# Search for the biaxial strain in the (001) plane at which SiC (zinc blende) reaches a set maximum zone-centre phonon frequency without LO shift

At which biaxial strain in the (001) plane does the maximum zone-centre phonon frequency without LO shift of SiC (zinc blende) come to 837 cm⁻¹, within 2 cm⁻¹? I settle this with SCAN calculations in VASP 6.6.1. The protocol allows runs at -3, -2, -1 and 0 % and at no other settings.

I start at 0 %. The result is 789 cm⁻¹.

The first run, at the extreme end of the available settings, gave a result that was too low, so only the settings on one side of it remain. I continue with -1 %, which gives 805 cm⁻¹.

From a straight line through the last two results, I expect the target near -3.0 %. At -3 %, the nearest setting I can use, the result is 836 cm⁻¹.

The result lies within the tolerance. I end the search after three runs.